To find an elastic constant C33 of 68.2 GPa, within 9.0 GPa, among 13 crystals that contain aluminium, I ran SevenNet-l3i5 calculations in SevenNet for one candidate after another. From earlier calculations, the formation energy is already available for all candidates:

| candidate | structure | formation energy (eV/atom) |
|---|---|---|
| Al2CuHgO4 | P-6m2 | −1.974 |
| ScAlO3 | R-3c | −3.169 |
| AlGaHg2O4 | P-3m1 | −1.460 |
| Al2BiP | R-3m | −0.089 |
| Al5Sb3As2 | I-4m2 | −0.276 |
| AlCdSbSe | R3m | −0.436 |
| Al3Cu3Rh2 | P-6m2 | −0.398 |
| NbAlWC | P-6m2 | −0.285 |
| Al4Co2NiPt | P4/mmm | −0.744 |
| Al5As3P2 | R3m | −0.558 |
| LuSc2AlO6 | R3 | −3.388 |
| SrAl2GaAs | P3m1 | −0.445 |
| Hf4AlN3 | P6_3/mmc | −1.464 |

The choice of the next candidate is guided by earlier results for crystals that contain aluminium, in which a higher formation energy mostly coincided with a lower elastic constant C33.

Starting with ScAlO3, the result is 298.5 GPa.

That is too high, so the next candidate should have a higher formation energy: AlCdSbSe, at −0.436 eV/atom. It gave 73.6 GPa.

The result agrees with 68.2 GPa, which identifies this crystal as the one sought.